Runs in UPET 0.3.1 with PET-OMAD-S are used to find the biaxial strain in the (0001) plane at which the volume per atom of Ge3N4 (P31c) comes to 12.181 Å³, to within 0.020 Å³. The available settings are -2.4, -1.6, -0.8 and 0 %, and no others.

First run at 0 %: the result is 12.444 Å³.

-1.6 % is tried next because the value so far is too high and stretching a crystal usually gives it more volume. The result is 12.182 Å³. This lies close enough to the target of 12.181 Å³, and the search stops after two runs.